You wanted to know at which biaxial strain in the (0001) plane Ta3AlC2 (P6_3/mmc) has a mean nearest-neighbour distance of 2.2941 Å, to within 0.0008 Å. I ran PBE in VASP at several settings to find out. Runs are possible at -2.25, -1.5, -0.75 and 0 % and at no setting in between.

The run at 0 % came first, with 2.3100 Å. With the current value too high, and given that stretching a crystal usually moves its atoms apart, the sensible next step was -0.75 %. It produced 2.3046 Å. A linear estimate from the last two runs gives about -2.21 %. Running at -2.25 %, the nearest setting available, gave 2.2937 Å. This lands close enough to the target of 2.2941 Å, and the search ended after three runs.